## Selection of a crystal with a chosen Debye temperature from crystals of space group Cmmm

This search runs through 13 crystals of space group Cmmm to find a Debye temperature of 428.12 K, allowing 20.00 K. Calculations with SevenNet-0 in SevenNet are done for one crystal at a time. Earlier calculations provide the following volume per atom for the candidates.

```json
[
  {"candidate": "TiGe2SnO8", "volume per atom (Å³)": 10.7},
  {"candidate": "ZrGe2SnO8", "volume per atom (Å³)": 11.3},
  {"candidate": "Mg3CdH8", "volume per atom (Å³)": 10.2},
  {"candidate": "HfGe2SnO8", "volume per atom (Å³)": 11.2},
  {"candidate": "MgSn3", "volume per atom (Å³)": 26.2},
  {"candidate": "La3NbO7", "volume per atom (Å³)": 15.7},
  {"candidate": "ZrGeO4", "volume per atom (Å³)": 11.5},
  {"candidate": "Ba3ZrSn2O9", "volume per atom (Å³)": 14.9},
  {"candidate": "Sr3TiRu2O9", "volume per atom (Å³)": 12.5},
  {"candidate": "LuTaO4", "volume per atom (Å³)": 13.0},
  {"candidate": "HfGeO4", "volume per atom (Å³)": 11.2},
  {"candidate": "Co3IrSi8", "volume per atom (Å³)": 13.6},
  {"candidate": "YAlIn2N4", "volume per atom (Å³)": 12.3}
]
```

Previous results for crystals of space group Cmmm relate the two properties. Those with a larger volume per atom mostly have a lower Debye temperature, and this directs the choice.

Starting with MgSn3, the result is 78.37 K. Since the value is too low, the search moves to a smaller volume per atom. La3NbO7, with 15.7 Å³, gives 428.44 K. The result matches the target of 428.12 K within the tolerance. This crystal is the one looked for.